Target mean nearest-neighbour distance for BN (wurtzite): a search over pressure

At which pressure does the mean nearest-neighbour distance of BN (wurtzite) reach 1.552 Å, within 0.001 Å? I answer this with PET-MAD-S 1.6 calculations in UPET. The settings I can compute are limited to 0, 3, 6 and 9 GPa.

I start at 0 GPa and obtain 1.560 Å.

My current result is too high, and pressure usually brings the atoms closer together. I therefore chose 6 GPa and obtained 1.552 Å. That is within the tolerance, so the search ends here.